For NiF2 (P4_2/mnm), I searched for the biaxial strain in the (001) plane that gives a density of 4.86 g/cm³ within 0.01 g/cm³, using r2SCAN in GPAW. Only -1.6, -0.8, 0, +0.8 and +1.6 % can be run, and nothing in between.

I began at 0 % and got 4.81 g/cm³. The value so far is too low. Since stretching a crystal usually lowers its density, the next setting to try is -0.8 %, which gives 4.86 g/cm³. That is within the tolerance of the target, so the search stops here after two runs.